We look for the pressure that brings the lattice parameter c of Si3GeO8 (C2/m) to 4.2324 Å within 0.0020 Å, using PET-MAD-S 1.6 in UPET. Runs are possible at 0, 2, 4 and 6 GPa, and at no other setting.

A first run at 0 GPa returns 4.2450 Å. We know that pressure usually shortens the lattice parameters. With the current value too high, this points to 2 GPa, which yields 4.2323 Å. This matches the target 4.2324 Å within the tolerance, so no further run is needed. The search uses two runs.